### Which pressure gives Ti4CdP4S (I4/mmm) the density we want

Here's the question. At what pressure does the density of Ti4CdP4S (I4/mmm) reach 4.728 g/cm³, within 0.030 g/cm³? We answer it with PBEsol calculations in VASP. The choices are 0, 4, 8 and 16 GPa. Those are the only settings we can run.

Start with 0 GPa. It comes out at 4.136 g/cm³. Right now we are too low. Here is the physics: pressure raises the density. That points to 4 GPa. The result is 4.327 g/cm³. The straight line through the last two results reaches the target near 12.4 GPa. So next is 16 GPa, the closest we have. That gives 4.743 g/cm³. That is within the tolerance. We stop here.